### The volume per atom of Al4As3P (Pmm2) as a function of biaxial strain in the (001) plane: locating the target

For Al4As3P (Pmm2), we are looking for the biaxial strain in the (001) plane that gives a volume per atom of 22.49 Å³ within 0.03 Å³. Each run is a PBEsol calculation in VASP 6.6.1. Runs are only possible at 0, +1, +2 and +3 %.

At 0 %, the starting point, the result is 22.27 Å³.

So far the result is too low. Since stretching a crystal usually gives it more volume, we moved to +2 % next, and that gave 22.69 Å³.

Drawing a straight line through the last two results puts the target near +1.0 %. We ran the closest available setting, +1 %, and got 22.49 Å³.

That result falls inside the tolerance, which completes the search.